### Protocol: the pressure needed for a target mean nearest-neighbour distance of CdCuS2 (P-4m2)

I want to find the pressure at which CdCuS2 (P-4m2) has a mean nearest-neighbour distance of 2.340 Å, within 0.003 Å. For this, I run PBE calculations in GPAW. The protocol allows runs at 0, 2, 4 and 6 GPa and at no other settings.

I start at 0 GPa. The result is 2.361 Å. So far the value is too high. It is known that pressure usually brings the atoms closer together. I therefore choose 2 GPa as the next setting and obtain 2.338 Å. This is within the tolerance, so I stop here.